At which pressure does the density of MgZnNi (Imma) reach 6.006 g/cm³, within 0.030 g/cm³? Calculations with PBEsol in VASP 6.6.1 answer this. Calculations can be done for 0, 3, 6, 9 and 12 GPa and for no other setting.

First run: at 0 GPa, the value is 5.849 g/cm³.
So far the result is too low. Since pressure raises the density, the next run uses 6 GPa. The result is 6.147 g/cm³.
A straight line through the last two runs reaches the target at about 3.2 GPa. The nearest available setting is 3 GPa. It gives 6.004 g/cm³.
This falls within the tolerance of the target value, 6.006 g/cm³. The search ends after three runs.